For AgBiSe2 (R-3m), I want to know at which biaxial strain in the (11-20) plane the strain normal to the plane equals 2.6 % to within 0.2 %. I run CP2K with PBEsol at a series of settings to find out. For this question I am limited to the settings -2.4, -1.2, +1.2 and +2.4 %, and I cannot place runs between them.

I started at +1.2 %, which gives -1.1 %. The value so far was too low. Since a crystal that is stretched in a plane usually gets thinner across it, I moved to -1.2 %, on the side this points to, and obtained 1.2 %. On a linear estimate through the last two runs, the target lies at about -2.7 %. I used -2.4 %, the nearest available, and obtained 2.5 %. That is close enough to the target of 2.6 %, and the search ends here.